Picking one of the crystals with the zinc-blende structure by its volume per atom

Among 10 crystals with the zinc-blende structure, find one with a volume per atom of 33.0 Å³ (tolerance 0.6 Å³). Calculations: PBEsol+D3(BJ) in VASP 6.6.1, one candidate per run.

For all candidates the mean atomic mass is known already:

```
candidate  mean atomic mass (u)
GaP                       50.35
GaAs                      72.32
InP                       72.90
GaGe                      71.18
CdTe                     120.00
HgSe                     139.78
BAs                       42.87
CdSe                      95.69
BeTe                      68.31
CoO                       37.47
```

Going by past results for crystals with the zinc-blende structure, those with a higher mean atomic mass mostly show a larger volume per atom, and the candidate is chosen accordingly.

First up: BeTe, giving 21.2 Å³. Fell short. Next, CdTe, whose mean atomic mass is higher at 120.00 u, gives 32.7 Å³. This crystal fits, so the search stops.